Aim: find the biaxial strain in the (001) plane at which PtH4 (I4_1md) has a minimum direct gap of 3.869 eV, within 0.010 eV. Method: GLLB-SC, run in GPAW. Geometries come from an earlier relaxation with PBEsol. Calculations are limited to -2, -1, 0, +1 and +2 %.

Starting at 0 %, the value comes out at 3.788 eV. Too low. The direction is not yet known, so a second run is made at +1 %. It gives 3.833 eV. A straight line through the two latest points meets the target at roughly +1.8 %. Next is +2 %, the nearest available, giving 3.871 eV. The run at +2 % gives 3.871 eV, which meets the target of 3.869 eV.